For VWCN (R3m), the strain along [0001] under uniaxial stress is to be found at which the volume per atom equals 9.54 Å³ within 0.01 Å³. To this end, a series of calculations is performed in GPAW with PBEsol. Runs were possible at -2, -1, 0, +1 and +2 % only, and the discussion below is confined to these settings.

Beginning at 0 %, the first run returns 9.64 Å³. At -2 %, the calculation gives 9.54 Å³. This setting was selected because the preceding value was too high and because stretching a crystal usually gives it more volume. With this result, the target of 9.54 Å³ is met within the tolerance, and the search concludes after two runs.